To find which of 10 crystals that contain germanium has a minimum direct gap of 3.91 eV within 0.10 eV, I calculated the candidates one by one using FLEUR MaX-R8.1 at the LDA level. I took the structures from an earlier relaxation with r2SCAN. The mean atomic mass of each candidate is already known and is listed below.

| candidate | structure | mean atomic mass (u) |
|---|---|---|
| Si7Ge | P-43m | 33.65 |
| Si3GeO8 | C2/m | 23.74 |
| CaGeO3 | cubic perovskite | 32.14 |
| Ge3TeSeS | P3m1 | 76.09 |
| SiGe | Pmma | 50.36 |
| ZrHfGe2O8 | P2 | 45.25 |
| GeN2 | Pa-3 | 33.55 |
| Sc2GeTe2Se2 | I-4m2 | 82.24 |
| ZnGeO3 | R-3 | 37.20 |
| SiGeSn2O8 | Cmm2 | 38.84 |

Earlier results show a tendency among crystals that contain germanium: a higher mean atomic mass mostly goes with a smaller minimum direct gap. This served as a guide for the choice.

I began with Si7Ge, which gave 0.30 eV. To bring the value up, I chose Si3GeO8, whose mean atomic mass is lower at 23.74 u. Its result was 3.95 eV. That places the crystal within the tolerance, and the search among the candidates ended there.